For CuPt (P4/mmm), the goal is a lattice parameter a of 2.7499 Å within 0.0010 Å, and PBE calculations in GPAW are used to find the pressure that achieves it. Because the runs could be performed only at 0, 1.5, 3, 4.5 and 6 GPa, the search for the wanted value is restricted to these settings.

A first calculation at 0 GPa gives 2.7700 Å. The value so far was too high. Because pressure usually shortens the lattice parameters, the next run used 3 GPa, which gave 2.7594 Å. Following a linear estimate of about 5.7 GPa from the last two runs, we take the closest available setting, 6 GPa, which gives 2.7498 Å. The value is therefore acceptable, and the search concludes after three runs in total.